### Finding the biaxial strain in the (001) plane that gives CoNi2Si6 (Immm) the wanted mean nearest-neighbour distance

The question addressed here is at which biaxial strain in the (001) plane the mean nearest-neighbour distance of CoNi2Si6 (Immm) reaches 2.311 Å, within 0.002 Å, and calculations with VASP at the PBEsol level are used to answer it. It should be kept in mind that the available settings are limited to -1.5, 0, +1.5 and +3 %.

The first run, at 0 %, gives 2.302 Å.

The result so far was too low, and since stretching a crystal usually moves its atoms apart, the next run used +1.5 %, which gave 2.312 Å.

As this result falls within the tolerance around the target of 2.311 Å, the search stopped at this point.